Looking through crystals of space group P6_3mc that contain tellurium for the right band gap

My goal was to find, among 9 crystals of space group P6_3mc that contain tellurium, one whose band gap comes to 1.62 eV within 0.07 eV. I ran PBE calculations in VASP for one candidate at a time. The table below gives the mean atomic mass of each candidate, known before the search.

```
candidate,mean atomic mass (u)
Mg2ZnTe3,83
Be3Te2Se,60
Zn2BeTe3,87
ZnBe2Te3,78
Cd3Te2Se,112
Zn2CdTe3,104
CdHg2Te3,149
HgTe,164
MgZn2Te3,90
```

The choice was guided by earlier results on crystals of space group P6_3mc that contain tellurium: those with a higher mean atomic mass mostly have a smaller band gap.

The first candidate was Mg2ZnTe3. Its band gap is 1.41 eV. Too low. Next I took ZnBe2Te3, whose mean atomic mass is lower (78 u), and got 1.66 eV. So this is the crystal I was looking for, and I stopped after two runs.